Among 10 crystals of space group Pm that contain oxygen, one is to be found whose effective hole mass equals 0.521 mₑ within a tolerance of 0.080 mₑ. The candidates are calculated one after another, with LDA in SIESTA.

The following values of the band gap are available from earlier calculations.

```
candidate       band gap (eV)
Mg2Zn4Ga3InO12           1.07
Mg2ZnCdO4                1.48
Mg2ZnCdS3O               1.19
ZrSi4Sn3S2O14            0.87
Zr2HfTiO8                3.36
MgZn3Cd4O8               0.33
Mg2ZnCdSO3               0.71
Zr3Si4SnS2O14            1.47
MgZn3O4                  1.51
K8SiSn3O12               2.37
```

Earlier results for crystals of space group Pm that contain oxygen show that those with a larger band gap mostly have a larger effective hole mass. This is used to guide the choice of the next candidate.

The first candidate chosen is Mg2Zn4Ga3InO12. Its effective hole mass is calculated as 0.909 mₑ. A value above the target calls for a crystal with a smaller band gap. The choice falls on ZrSi4Sn3S2O14 (0.87 eV), which yields 1.071 mₑ. The result for ZrSi4Sn3S2O14 has moved away from the target, contrary to the rule of thumb, so the band gap is evidently not all that matters. The search is nevertheless continued. As the result is too high, MgZn3Cd4O8 is taken next, its band gap of 0.33 eV being smaller. The calculation gives 0.266 mₑ. From a linear estimate based on the last two results, the target should be met at a band gap near 0.50 eV. The closest candidate left is Mg2ZnCdSO3, with 0.71 eV, for which 0.516 mₑ is obtained. The crystal sought has thus been found, after four runs.